Which of the crystals of space group P-6m2 has the desired Fermi velocity?

Which of 10 crystals of space group P-6m2 has a Fermi velocity of 7.358 ×10⁵ m/s, within 0.200 ×10⁵ m/s? To find out, the Fermi velocity is calculated for one candidate at a time with r2SCAN in VASP. The structures used here were not relaxed with the same method but had been relaxed beforehand with PBE. The mean atomic mass is already known for every candidate, and the table below lists it.

```
candidate  mean atomic mass (u)
CoNi2Cu                   59.97
TiWSi2                    71.97
CoCuRu2                   81.15
SrPbP                    108.60
NdGaGe                    95.53
Ti2NCl                    36.30
AgAu2Sn                  155.13
NbVC2                     41.97
LaZnAg                   104.05
LuGaGe                   105.77
```

Earlier results for crystals of space group P-6m2 show that those with a higher mean atomic mass mostly have a higher Fermi velocity as well. This trend guides the choice of which candidate to try next.

1. Taking TiWSi2 first, we obtain 4.737 ×10⁵ m/s.
2. Because the last value is too low, the next candidate should have a higher mean atomic mass. LuGaGe, at 105.77 u, is chosen and yields 6.411 ×10⁵ m/s.
3. Since the value lies below the target, we turn to a crystal with a higher mean atomic mass, namely SrPbP with 108.60 u, and obtain 7.415 ×10⁵ m/s.

This is within the tolerance around the target of 7.358 ×10⁵ m/s, so the crystal sought has been found.